Which of the films that contain oxygen meets the ionisation energy requirement

Among 8 films that contain oxygen, the task is to find one with an ionisation energy of 8.72 eV, within 0.10 eV. The ionisation energy is calculated with MS2 in GPAW, one candidate at a time. All calculations used structures that had been relaxed beforehand with PBE. Earlier calculations give the band gap of each candidate, as listed below.

```
candidate	crystal structure	film	band gap (eV)
Si2TeC2O7(010)	–	8 Å, Te at the surface	1.908
MgO(0001)	–	11 Å, Mg at the surface	3.589
SiCO4(010)	–	8 Å, O at the surface	6.167
Mg3Zn2O5(0001)	–	11 Å, Zn at the surface	2.115
Al2O3(11-20)	R-3	9.7 Å	4.018
TiGe2O6(001)	C2	5.9 Å	3.179
GeO2(001)	P4_2/mnm	8.7 Å	0.741
GaPO4(100)	I-4	10.0 Å	3.433
```

For films that contain oxygen, earlier results indicate that the ionisation energy is mostly higher where the band gap is larger. The choice of candidates follows this trend.

The first candidate is Si2TeC2O7(010), and its ionisation energy comes out at 5.54 eV. Since the value is too low, the next choice is SiCO4(010), with a larger band gap of 6.167 eV. The result is 8.73 eV. That value is close enough to 8.72 eV, so this crystal is the one sought, found after two runs.